Finding the pressure that gives Ti2Al3Co (P4mm) a target volume per atom

Calculations with r2SCAN in VASP 6.6.1 are used to find out at which pressure the volume per atom of Ti2Al3Co (P4mm) equals 14.281 Å³, to within 0.040 Å³. Calculations are possible at 0, 2.5, 5 and 7.5 GPa. Settings in between these values are not covered.

The first run, at 7.5 GPa, gives 13.811 Å³.

The next setting follows from the fact that pressure lowers the volume per atom. Since the value so far is too low, the run is made at 5 GPa, and the result is 14.034 Å³.

A linear estimate from the last two results places the target near 2.2 GPa. The next run is therefore at 2.5 GPa, the closest setting available, and it gives 14.274 Å³.

That is close enough to the target of 14.281 Å³, and the search stops after three runs.